# Search over pressure for the Fermi velocity of InCuO2 (P4mm)

For InCuO2 (P4mm), the pressure is sought at which the Fermi velocity equals 5.229 ×10⁵ m/s to within 0.060 ×10⁵ m/s. The runs are done with PBE in Quantum ESPRESSO 7.5. Runs are available only at 0, 2, 4 and 8 GPa.

At 0 GPa, the first result is 4.858 ×10⁵ m/s. With the extreme setting, the first result was too low. The search therefore continued on the one remaining side with 4 GPa, which gave 5.543 ×10⁵ m/s. A linear estimate points to roughly 2.2 GPa, so the next run is at the nearest setting, 2 GPa. It gives 5.189 ×10⁵ m/s. This meets the target of 5.229 ×10⁵ m/s within the tolerance, and the search stops after three runs.

The following table gives every run described above, in order of execution.

| pressure (GPa) | mean Fermi velocity (×10⁵ m/s) |
|---|---|
| 0 | 4.858 |
| 4 | 5.543 |
| 2 | 5.189 |